Finding the pressure that gives NdFeO3 (cubic perovskite) a chosen density

Here the task is to find the pressure that brings the density of NdFeO3 (cubic perovskite) to 8.06 g/cm³, with a tolerance of 0.03 g/cm³. The runs are done with PBEsol in VASP 6.6.1. I can only run the calculation at 0, 5, 10, 15 and 20 GPa, so I will restrict the search to these settings.

Starting at 0 GPa, I find 7.70 g/cm³.

The value so far is too low. Since pressure raises the density, I move to 10 GPa, which gives 8.07 g/cm³.

This is near enough to 8.06 g/cm³, and the search is finished.